We look for the pressure that brings the minimum direct gap of Rb2Se (antifluorite) to 2.5 eV, allowing a tolerance of 0.1 eV. The calculations use r2SCAN in GPAW. Calculations are available only at 0, 1, 2 and 4 GPa, so the answer has to be one of these settings.

At 2 GPa, the starting point, the result is 2.8 eV.

This is too high, and a single run does not tell us which way to move, so a second run is made at 0 GPa. It gives 2.5 eV.

This is within the tolerance, so the search ends here.